Among 11 crystals of two elements, a crystal with a maximum zone-centre phonon frequency without LO shift of 112 cm⁻¹, within 20 cm⁻¹, is sought. Each maximum zone-centre phonon frequency without LO shift comes from an optB88-vdW calculation in SIESTA 5.4.2, done one candidate after another.

Each candidate's volume per atom, known from earlier calculations, is given in the following table.

\begin{tabular}{lrr}
\hline
candidate & structure & volume per atom (Å³) \\
\hline
BN & P-6m2 & 8.8 \\
TiPd & Pmma & 15.6 \\
BaI2 & R-3m & 49.3 \\
CuBr & P4/nmm & 22.2 \\
RuSi2 & fluorite & 15.8 \\
OsSi & CsCl type & 13.3 \\
Ag3Sn & Cu3Au type & 19.6 \\
CrTe2 & P-3m1 & 26.9 \\
SrSi2 & I4/mmm & 28.6 \\
ZrN & NiAs type & 12.2 \\
VSi2 & I4/mmm & 13.1 \\
\hline
\end{tabular}

In earlier results for crystals of two elements, crystals with a larger volume per atom mostly show a lower maximum zone-centre phonon frequency without LO shift, and the candidates are chosen accordingly. The search begins with SrSi2, which gives 464 cm⁻¹. Since the result is too high, BaI2 is chosen for its larger volume per atom (49.3 Å³). It gives 114 cm⁻¹. Here the result falls within the tolerance, identifying this crystal as the one looked for.